# Mean nearest-neighbour distance across crystals that contain ruthenium: looking for a match

Target: a mean nearest-neighbour distance of 2.18 Å, within 0.02 Å, among 17 crystals that contain ruthenium. Calculations are MACE-MPA-0 in MACE, one candidate per run.

I list the known mean atomic mass of every candidate here:

```
candidate	structure	mean atomic mass (u)
AlRu5	P-6m2	89
RhRu	WC type	102
Ni4Ru4Si5Ge3	Pm	62
Fe5Pt2Ru	Cmmm	96
Co3Ni2Ru	P3m1	66
La2InRuO6	I4/m	59
Ni2RuMo	Pmmm	79
AlCo2Ru	Heusler	61
KLaHfRuO6	F-43m	55
NiRu3SiGe	Pmn2_1	77
Co3Ru	P-6m2	69
Ni5Ru3Si2Ge2	P3m1	67
Ba3LiRu2O9	P6_3/mmc	51
HfIrRu2O8	C2/m	58
NiCuRu	Imm2	74
Ta2Co3RhRu2	C2/m	105
AgRu3	P4/mmm	103
```

Among crystals that contain ruthenium, a higher mean atomic mass has mostly gone with a larger mean nearest-neighbour distance in earlier results, so I let that guide the choice.

1. Candidate 1 is Ta2Co3RhRu2. Result: 2.67 Å.
2. To bring the value down I chose Ni4Ru4Si5Ge3, whose mean atomic mass of 62 u is lower. Its result is 2.39 Å.
3. Too high. I moved to Ba3LiRu2O9, whose mean atomic mass is lower (51 u), and got 2.15 Å.
4. By a straight line through the last two points, the target lies at a mean atomic mass of about 52 u. Of the candidates left, KLaHfRuO6 is closest with 55 u. It gives 2.17 Å.

Good enough: this crystal meets the target, and it took four runs.